With PBE+D3(BJ) in the unnamed plane-wave code, 10 sheets that contain molybdenum are calculated one at a time until an electron affinity within 0.030 eV of 4.356 eV is found. The mean nearest-neighbour distance of each candidate is known from earlier calculations and is listed below.

| candidate | form | mean nearest-neighbour distance (Å) |
|---|---|---|
| MoS2 | 4 layers | 2.4003 |
| MoSeS | single layer | 2.4421 |
| MoTeSe | 2 layers | 2.6046 |
| WMoO4 | 3 layers | 2.0301 |
| WMoSe2S2 | single layer | 2.4442 |
| NbReMoS6 | single layer | 2.4015 |
| WMoSe4 | single layer | 2.5322 |
| WMo2S6 | single layer | 2.4047 |
| MoSe2 | 5 layers | 2.5270 |
| Re2WMo2S10 | single layer | 2.3834 |

Among sheets that contain molybdenum, earlier calculations indicate that a larger mean nearest-neighbour distance usually goes with a smaller electron affinity, and the search is guided accordingly.

MoTeSe is calculated first, giving an electron affinity of 3.514 eV. Since the value lies below the target, Re2WMo2S10 is chosen for its smaller mean nearest-neighbour distance of 2.3834 Å. Its result is 4.351 eV. The search stops at Re2WMo2S10, whose result of 4.351 eV meets the target. Total: two runs.